# CrW2CN2 (Amm2): the strain along [100] under uniaxial stress that gives a chosen uniaxial stress

The uniaxial stress of CrW2CN2 (Amm2) should reach −7.15 GPa within 0.70 GPa. The strain along [100] under uniaxial stress is varied to find the point. Method: PET-OMat-S, program: UPET 0.3.1. The choice is limited to -1, -0.5, +0.5 and +1 %. Runs at other settings are not possible.

At +0.5 %, the first calculation gives 3.67 GPa. More stretching needs more tensile stress. The value so far is too high. So −1 % is tried next. It gives −7.61 GPa. The value is within the tolerance. The target was −7.15 GPa. Runs made: two runs.